## Finding the thickness of a film with (001) faces that gives TiSi2 (Fddd) the wanted work function

Using PBEsol in SIESTA, we look for the thickness of a film with (001) faces at which the work function of TiSi2 (Fddd) equals 3.788 eV to within 0.020 eV. Keep in mind that calculations are available only at 4.2, 8.5, 12.7 and 17 Å, so the answer has to be one of these settings.

We start at 17 Å and obtain 3.487 eV. A value that is too low at an extreme setting leaves only one direction open. Accordingly, 12.7 Å was examined next, and it gave 3.494 eV.

Not far enough yet. A run further along, at 8.5 Å, yields 3.519 eV. We moved in the right direction but fell short, so the next run is at 4.2 Å, further on. It gives 3.797 eV. This meets the target of 3.788 eV within the tolerance, so no further runs are needed.